The task is to find the pressure at which the minimum direct gap of RbLiMgF4 (P4/mmm) reaches 9.632 eV, within 0.009 eV, using G0W0@PBE calculations in VASP. Before these calculations, all structures were relaxed with PBEsol. Only the settings 0, 2, 4 and 8 GPa were available for the runs.

With the setting at 2 GPa, the first result is 9.604 eV. The result lies below the target. To find out which way to move, the next run is made at 8 GPa, which gives 9.689 eV.

According to a straight line through the two latest runs, the target should be met near 4.0 GPa. The nearest setting, 4 GPa, gives 9.626 eV. That result lies close enough to 9.632 eV, so no further run is needed.